### Selecting from crystals that contain iron by formation energy

Which of 14 crystals that contain iron has a formation energy of −1.82 eV/atom, within 0.06 eV/atom? We answer this by calculating the formation energy with LDA in VASP, one candidate after the other. Earlier calculations give the mean nearest-neighbour distance of each candidate, listed in the table below.

```json
[
  {"candidate": "MnFe2Ni8Pt (Pmmm)", "mean nearest-neighbour distance (Å)": 2.437},
  {"candidate": "Mn3Fe3Pb2 (P-6m2)", "mean nearest-neighbour distance (Å)": 2.461},
  {"candidate": "FeSb2 (Pnnm)", "mean nearest-neighbour distance (Å)": 2.510},
  {"candidate": "Mn2FeAuO4 (Pmmm)", "mean nearest-neighbour distance (Å)": 1.981},
  {"candidate": "FeCo2Ni3 (P2/m)", "mean nearest-neighbour distance (Å)": 2.401},
  {"candidate": "FePd (P4/mmm)", "mean nearest-neighbour distance (Å)": 2.618},
  {"candidate": "Fe2Ni2Pd3Rh (Pmmm)", "mean nearest-neighbour distance (Å)": 2.568},
  {"candidate": "Fe3Co (Cmmm)", "mean nearest-neighbour distance (Å)": 2.381},
  {"candidate": "Fe2Ni2Pd3Ir (Pmmm)", "mean nearest-neighbour distance (Å)": 2.569},
  {"candidate": "Fe2SiO4 (I-42m)", "mean nearest-neighbour distance (Å)": 1.732},
  {"candidate": "Fe3Co2Ni (P4/mmm)", "mean nearest-neighbour distance (Å)": 2.391},
  {"candidate": "TiFeIrRe (P4mm)", "mean nearest-neighbour distance (Å)": 2.494},
  {"candidate": "BiFeO3 (cubic perovskite)", "mean nearest-neighbour distance (Å)": 2.039},
  {"candidate": "Fe2NiPdB4 (Pm)", "mean nearest-neighbour distance (Å)": 1.952}
]
```

For crystals that contain iron, earlier results suggest that the formation energy is mostly higher when the mean nearest-neighbour distance is larger. The choice of candidates follows this trend.

The search begins with Mn2FeAuO4, whose formation energy is −0.90 eV/atom.

Since the value is too high, we pick Fe2SiO4, whose mean nearest-neighbour distance is smaller at 1.732 Å. The calculation gives −1.82 eV/atom.

This crystal therefore meets the target of −1.82 eV/atom, and the search is complete after two runs.